### Determination of the pressure that yields a target lattice parameter a in RbInS2 (I-42d)

For RbInS2 (I-42d), the pressure is sought that yields a lattice parameter a of 7.251 Å, with a tolerance of 0.005 Å. Answers are obtained from LDA calculations carried out with SIESTA 5.4.2. The set of settings at which runs were possible comprises 0, 1.5, 3 and 4.5 GPa and no others.

The first run, at 0 GPa, gives 7.357 Å. The current value is too high. As pressure usually shortens the lattice parameters, the appropriate next setting is 1.5 GPa, for which the calculation returned 7.324 Å.

A straight line through the last two runs reaches the target at approximately 4.8 GPa. The nearest available setting, 4.5 GPa, gives 7.248 Å. The value thus meets the target of 7.251 Å within the stated tolerance, and the search ends here after three runs.

A summary of all runs, arranged in the order in which they were made, is provided below.

```
pressure (GPa)  a (Å)
0               7.357
1.5             7.324
4.5             7.248
```